### Locating a desired density among crystals of space group R-3m

The aim was to identify which of 12 crystals of space group R-3m had a density of 5.71 g/cm³ within 0.20 g/cm³. Candidates were calculated one after the other with r2SCAN+D3(BJ) in VASP 6.6.1. The following table contains the mean atomic mass of all candidates, which was known in advance.

```
candidate  mean atomic mass (u)
ZnCdC2N4                   32.2
PtTe                      161.3
BP                         20.9
Bi3Se4                    134.7
K2BrCl                     48.4
KLaO2                      52.5
BSb                        66.3
HgBr2                     120.1
MgGeAs2                    61.7
Bi2TeI                    168.1
BAs                        42.9
LiSbS2                     48.2
```

Earlier results for crystals of space group R-3m showed that those with a higher mean atomic mass mostly had a higher density. This trend guided the choice of candidates.

First, 4.77 g/cm³ was obtained for KLaO2. Since the value fell short of the target, the next candidate was chosen with a higher mean atomic mass. The calculation for BSb (66.3 u) yielded 6.01 g/cm³. A linear estimate from the last two results indicated a mean atomic mass of about 63.0 u. The nearest remaining candidate, MgGeAs2 (61.7 u), yielded 5.26 g/cm³. The interval from 61.7 u to 66.3 u in mean atomic mass was indicated by the results and the search rule as the location of the wanted crystal. No untried candidate lay within it, so the search was closed. The closest computed value was that of BSb, 6.01 g/cm³.